The target was a substitution energy of 0.41 eV, within 0.10 eV, and the candidates were 8 indium-doped crystals. I calculated them one at a time with PBE+D3(BJ) in VASP.

I started from the change in volume per atom values that earlier calculations had produced for the candidates:

```
candidate  crystal structure                      defect  change in volume (%)
TaSnSe4                P-3m1  In-doped, cell of 24 atoms                 3.829
ZrSnSe4                 P2/m  In-doped, cell of 24 atoms                -0.464
TiMoSe4                P-6m2  In-doped, cell of 24 atoms                 3.751
TiSnSe2S2               P3m1  In-doped, cell of 24 atoms                -2.153
TiSn3Se8               P-3m1  In-doped, cell of 36 atoms                -1.181
W4Se7S                  P3m1  In-doped, cell of 36 atoms                 2.202
Al2PN                    R3m  In-doped, cell of 28 atoms                 1.975
MoSe2               P6_3/mmc  In-doped, cell of 24 atoms                 2.896
```

Among indium-doped crystals, earlier results showed change in volume per atom and substitution energy mostly rising together: a larger change in volume per atom usually meant a higher substitution energy. This guided the choice.

I started with In-doped W4Se7S, which gave 4.05 eV. Since the value was too high, I went for In-doped TiSn3Se8, with a smaller change in volume per atom of -1.181 %. It came out at 0.38 eV. The result was within the tolerance, so the search among the crystals ended here after two runs.